Task: among 12 crystals of space group Fm-3m, find one with a maximum zone-centre phonon frequency without LO shift of 333.7 cm⁻¹, within 20.0 cm⁻¹. The maximum zone-centre phonon frequency without LO shift is calculated one candidate at a time with PBE in VASP. Below, the volume per atom of each candidate, taken from earlier calculations.

| candidate | volume per atom (Å³) |
|---|---|
| Mg2ScTaO6 | 12.79 |
| Li3La | 26.04 |
| Ba2ZrPbO6 | 15.75 |
| Mo3Si | 14.91 |
| Ba2MgTeO6 | 13.83 |
| Ba2TiPbO6 | 14.65 |
| ZrNiF6 | 16.44 |
| Ba2ZrHfO6 | 15.01 |
| Ba3Sb | 42.30 |
| K2TiCl6 | 27.91 |
| Ba2HfPbO6 | 15.47 |
| Ba2LaNbO6 | 16.67 |

The choice rests on earlier results for crystals of space group Fm-3m. There, the maximum zone-centre phonon frequency without LO shift is mostly lower where the volume per atom is larger. Starting with Ba2ZrHfO6 gives 780.4 cm⁻¹. To bring the value down, the next candidate has a larger volume per atom: K2TiCl6 (27.91 Å³). It returns 319.7 cm⁻¹. The search ends here, after two runs. This crystal is the one sought.